At which biaxial strain in the (0001) plane does ScFeBi2O6 (R3) reach a density of 7.40 g/cm³, within 0.02 g/cm³? I worked this out with PBE calculations in GPAW. The setup allows runs at -2, -1, 0, +1 and +2 %, but not at any other setting.

First I tried 0 % and got 7.52 g/cm³. With the current value too high, and given that stretching a crystal usually lowers its density, the sensible next step was +1 %. It produced 7.41 g/cm³. That was close enough, so the search ended after two runs.